We search for the pressure that brings the lattice parameter a of TaNbC2 (R-3m) to 3.1641 Å. The tolerance is 0.0010 Å. All runs use PET-OMat-S in UPET 0.3.1. Runs are possible only at 0, 1.5, 3 and 6 GPa.

The search begins with a run at 0 GPa, which gives 3.1742 Å. So far the result is too high. Since pressure usually shortens the lattice parameters, the next run uses 3 GPa. The result is 3.1638 Å. This result meets the target. The search stops after two runs.